### Locating a prescribed maximum gap near the Fermi level among antimony-doped crystals

The aim of this search is to find which of 10 antimony-doped crystals has a maximum gap near the Fermi level of 0.29 eV, within 0.06 eV. The maximum gap near the Fermi level is calculated for one candidate at a time with PBE in GPAW.

The distance to the site's neighbours of each candidate is known from earlier calculations and is listed below.

| candidate | crystal structure | defect | mean distance to neighbours (Å) |
|---|---|---|---|
| Si3GeO8 | Cmmm | Sb-doped, cell of 24 atoms | 2.051 |
| GaS | – | Sb-doped, sheet, cell of 36 atoms | 2.587 |
| Pb2SeS | R-3m | Sb-doped, cell of 28 atoms | 3.104 |
| Na3Li3Bi2 | P-6m2 | Sb-doped, cell of 24 atoms | 3.185 |
| SiGe5N8 | I-4 | Sb-doped, cell of 28 atoms | 2.051 |
| ZnSiO3 | R32 | Sb-doped, cell of 40 atoms | 2.117 |
| SiC | P3m1 | Sb-doped, cell of 40 atoms | 2.068 |
| Ga7Te10 | R32 | Sb-doped, cell of 34 atoms | 2.672 |
| MnSe | R-3m | Sb-doped, cell of 28 atoms | 2.851 |
| ZnCdTe2 | R3m | Sb-doped, cell of 28 atoms | 3.041 |

The choice among the candidates draws on earlier results for antimony-doped crystals, in which those with a larger distance to the site's neighbours mostly have a smaller maximum gap near the Fermi level. The search started from Sb-doped ZnCdTe2, for which the calculated maximum gap near the Fermi level is 0.98 eV. As the value is too high, the search moved to a larger distance to the site's neighbours, taking Sb-doped Na3Li3Bi2 (3.185 Å). The outcome was 0.26 eV. The result matches the target of 0.29 eV, so this is the crystal that was looked for.